### A crystal with a chosen minimum direct gap among crystals of three elements

This entry follows a search among 12 crystals of three elements for a minimum direct gap of 2.193 eV, to within 0.100 eV. Each candidate was calculated in turn with revPBE+D3 in SIESTA 5.4.2. Previous calculations already provide the volume per atom for all candidates. They are collected in the table.

```
candidate  structure  volume per atom (Å³)
ZnCdTe2        P-4m2                31.886
MgSiN2         I-42d                10.722
Zn3CdS4           Pm                20.937
MgZnO2          P3m1                12.299
ZnSnO2        P4/nmm                14.698
AlGaO3           R3c                 9.295
CaZnO2          P3m1                14.864
BiSb3S6          R3m                24.963
Zn3CdSe4          Pm                24.428
Li2AuCl3        Cmcm                18.742
Al5BiP4          I-4                22.397
GaAlN2          R-3m                 8.946
```

Among crystals of three elements, a larger volume per atom has mostly gone with a smaller minimum direct gap in earlier results, and the search uses this. The search begins with MgSiN2, which gives 3.732 eV. Too high, so we looked for a larger volume per atom. The choice is Zn3CdS4, whose volume per atom is 20.937 Å³, and the result is 2.120 eV. This crystal meets the target of 2.193 eV and is the one we wanted. The search took two runs.